## Finding a crystal with a chosen surface energy among films with (001) faces that contain silver

To find which of 12 films with (001) faces that contain silver has a surface energy of 0.7 J/m² within 0.1 J/m², I calculated the surface energy for one candidate at a time with PBEsol in VASP. Previous calculations have already provided the mean nearest-neighbour distance of all candidates, as shown here:

```
candidate        crystal structure    film  mean nearest-neighbour distance (Å)
Zr2Ag(001)                  I4/mmm  11.9 Å                               2.9611
MgAg2(001)                    Cmcm   4.8 Å                               2.8164
AgAu6(001)                    C2/m  19.1 Å                               2.8099
Ag3Au(001)                    Pmmn  14.9 Å                               2.8280
Mg2Ag(001)                  I4/mmm   5.0 Å                               2.8169
CuAgAu2Sn2(001)               Immm   6.8 Å                               2.7992
ZrAg(001)                   P4/nmm   6.5 Å                               2.8560
Ag2Au3(001)                   Immm   7.2 Å                               2.8062
Ag2CO3(001)                 P2_1/m   9.8 Å                               1.5640
AgCl(001)                rock salt  16.3 Å                               2.7005
BaTiAg2Se4(001)               I222   4.2 Å                               2.5459
TaAgS3(001)                   Pnma  12.3 Å                               2.3611
```

For films with (001) faces that contain silver, previous results suggest that the mean nearest-neighbour distance and the surface energy tend to rise together. So a candidate with a larger mean nearest-neighbour distance is likely to have a higher surface energy as well. First up is Ag2CO3(001), with a surface energy of 0.3 J/m². The result is below the target, so I moved to a crystal with a larger mean nearest-neighbour distance, namely TaAgS3(001) (2.3611 Å). That gives 0.2 J/m². That goes against the rule of thumb: TaAgS3(001) is further from the target, so the mean nearest-neighbour distance alone doesn't decide it. To bring the value up, the next candidate needs a larger mean nearest-neighbour distance. That is AgCl(001), with 2.7005 Å, which gives 0.2 J/m². That is too low, so the next candidate should have a larger mean nearest-neighbour distance: Zr2Ag(001), with 2.9611 Å. It gives 2.5 J/m². Fitting a straight line to the last two results gives a mean nearest-neighbour distance of about 2.7572 Å. The remaining candidate closest to that is CuAgAu2Sn2(001) (2.7992 Å), and it comes out at 0.7 J/m². So this crystal is the one, found after five runs.